The task: find the pressure that gives Zn4TeS3 (Cm) a volume per atom of 20.53 Å³, within 0.10 Å³. We use PBE+D3(BJ) in CP2K. The available runs use 0, 4, 6 and 8 GPa, and nothing lies in between.

Starting at 0 GPa, we find 21.64 Å³.

The current result is too high. Since pressure lowers the volume per atom, the next run moves to 4 GPa, which gives 20.50 Å³. This meets the target: at 4 GPa, the value is 20.50 Å³. In total, the search needs two runs.